The ionisation energy of films with (100) faces that contain sulfur and a search for a target value

Which of 12 films with (100) faces that contain sulfur has an ionisation energy of 4.76 eV, within 0.08 eV? We calculate the ionisation energy with PBEsol in the unnamed plane-wave code, one candidate at a time.

Here is the band gap of each candidate, as found in earlier calculations.

```
candidate          crystal structure    film  band gap (eV)
ZnCd2S3(100)                      C2  12.0 Å           1.68
Sr2ZnCu2S2O2(100)             I4/mmm   6.0 Å           0.42
InAg2BS4(100)                    I-4   5.5 Å           0.80
Lu4S5O(100)                       C2  14.7 Å           2.41
KAuS(100)                       Cmcm  15.7 Å           1.91
InTlS2(100)                   I4/mcm   3.9 Å           1.49
ThSO(100)                     P4/nmm   3.9 Å           3.25
CsAg3S2(100)                    C2/m   7.3 Å           0.93
Ag2GeTeS2(100)                  Imm2   4.1 Å           1.15
CuAsS(100)                      Pnma   5.6 Å           0.35
CdAg2SiS4(100)                 I-42m  13.8 Å           0.87
Zn5TeSe2S2(100)                 Imm2   4.0 Å           1.84
```

To choose, we use what earlier results show for films with (100) faces that contain sulfur. Those with a larger band gap mostly have a higher ionisation energy as well.

First up is CsAg3S2(100), with an ionisation energy of 4.11 eV.

The result is too low. We move to a larger band gap and take ZnCd2S3(100) (1.68 eV). It gives 6.02 eV.

A linear estimate through the last two points gives a band gap of about 1.19 eV. Among the remaining crystals, Ag2GeTeS2(100) is nearest (1.15 eV). We get 5.18 eV.

After three runs, the search stops here without a match. The results so far, read together with the rule that guided the search, put the wanted band gap between 0.93 eV and 1.15 eV. None of the untried candidates falls in that range. The closest result was for Ag2GeTeS2(100), at 5.18 eV.